This search looks for the biaxial strain in its plane at which the mean nearest-neighbour distance of CrGeTe3 (single layer) comes to 2.614 Å, to within 0.002 Å. PBE calculations, run in VASP. Runs are possible only at 0, +1, +2 and +4 %.

The starting run, at +1 %, yields 2.624 Å.

As stretching a crystal usually moves its atoms apart, a value that is too high calls for a step toward 0 %. That run gives 2.615 Å. This is within tolerance of the target, so the search ends.